### Searching over the biaxial strain in the (0001) plane for a chosen mean nearest-neighbour distance of Sn2Se3S (P3m1)

The question is at which biaxial strain in the (0001) plane the mean nearest-neighbour distance of Sn2Se3S (P3m1) reaches 2.7091 Å, within 0.0020 Å. I answered it with calculations using LDA in SIESTA. As for the grid, it covers -1, 0, +1 and +2 % and nothing in between, since no other settings could be run.

A first run at 0 % yields 2.6884 Å. Here the physics helps: stretching a crystal usually moves its atoms apart. With the current value too low, the search moves to +1 %, giving 2.6991 Å. Drawing a straight line through the last two points puts the target near +1.9 %. At +2 %, the closest setting available, the result is 2.7099 Å. With that, the target is met within tolerance and no further runs are needed.

For reference, this table lists every run from the steps above, in order.

| strain (%) | mean nearest-neighbour distance (Å) |
|---|---|
| 0 | 2.6884 |
| 1 | 2.6991 |
| 2 | 2.7099 |